This search covers 10 crystals that contain rubidium. The goal is a minimum direct gap of 4.806 eV, within 0.100 eV. Each candidate is calculated in turn with LDA in FLEUR. Before these calculations, all structures had been relaxed with PBE. The mean atomic masses of all candidates are known in advance. They are shown below.

| candidate | mean atomic mass (u) |
|---|---|
| RbF (zinc blende) | 52.2 |
| CsRbF2 (P4/mmm) | 64.1 |
| Rb2IBr (P4/mmm) | 94.4 |
| RbF (rock salt) | 52.2 |
| Rb2Sn2O3 (R-3m) | 65.2 |
| RbAgI2 (P-3m1) | 111.8 |
| RbAgBr2 (P-3m1) | 88.3 |
| RbF (CsCl type) | 52.2 |
| RbAgCl2 (P-3m1) | 66.1 |
| RbHgF3 (cubic perovskite) | 68.6 |

Candidates are chosen with one trend in mind. In earlier results for crystals that contain rubidium, those with a higher mean atomic mass mostly show a smaller minimum direct gap.

Candidate one is RbHgF3. Its calculated minimum direct gap is 2.463 eV. This is too low. So a crystal with a lower mean atomic mass is next: RbF (zinc blende), with 52.2 u. It gives 4.740 eV. This crystal reaches 4.806 eV within the tolerance. The search stops here.